Using PBE in VASP 6.6.1, we searched for the biaxial strain in the (001) plane at which the effective electron mass of ZrHf2TiO8 (Pmm2) came to 1.411 mₑ, within 0.006 mₑ. For this question, the available settings were -2, -1, 0, +1 and +2 %, and each run used one of these values.

At +1 %, the first calculation gave 1.335 mₑ.

The value was below the target. Since one run could not show the direction, a second run was made at 0 %, which gave 1.367 mₑ.

From a straight line through the two most recent runs, the target lay at about -1.4 %. The next run was made at -1 %, the nearest available setting, and gave 1.408 mₑ.

Since this lay within the tolerance, no further runs were needed, and three runs had been made in total.